## Searching crystals that contain phosphorus for a target density

This search targets a density of 4.52 g/cm³ (within 0.10 g/cm³) among 12 crystals that contain phosphorus. I calculate candidates one by one with PBE in Quantum ESPRESSO 7.5. The following table lists the mean atomic mass of all candidates, which is known beforehand.

| candidate | structure | mean atomic mass (u) |
|---|---|---|
| B4PN3 | Cm | 14.53 |
| Au2PbSbP | Amm2 | 150.77 |
| InPN2 | P3m1 | 43.45 |
| Al5As4P | R3m | 46.56 |
| AlInP2 | P-4m2 | 50.94 |
| Ba3GaPO7 | P6_3mc | 52.06 |
| MnPBr | Pca2_1 | 55.27 |
| K4BiPO5 | Amm2 | 43.30 |
| In6SbAs2P3 | P3m1 | 87.79 |
| LiMoP2O8 | P3 | 24.40 |
| GaIn4As4P | I4mm | 85.97 |
| La4PS3 | Pm-3m | 85.35 |

Earlier results for crystals that contain phosphorus show that those with a higher mean atomic mass mostly have a higher density. I use this trend to guide the choice of the next candidate. The first candidate is Au2PbSbP, for which I obtain 9.41 g/cm³. The value lies above the target, so I select MnPBr, with a lower mean atomic mass of 55.27 u. I find 5.38 g/cm³. A straight line through the last two results puts the target at a mean atomic mass of about 34.89 u. Of the remaining candidates, K4BiPO5 (43.30 u) comes closest and gives 3.17 g/cm³. Drawing a straight line through the two most recent results, I place the target at a mean atomic mass of about 50.61 u. Among those left, AlInP2 (50.94 u) lies nearest and gives 3.60 g/cm³. With the result below the target, I move to Ba3GaPO7, whose mean atomic mass of 52.06 u is higher. The calculation gives 4.64 g/cm³. I stopped the search once no untried candidate remained with mean atomic mass between 50.94 u and 52.06 u, the range implied by my results and by the search rule. In total I made five runs. The closest I came was Ba3GaPO7's 4.64 g/cm³.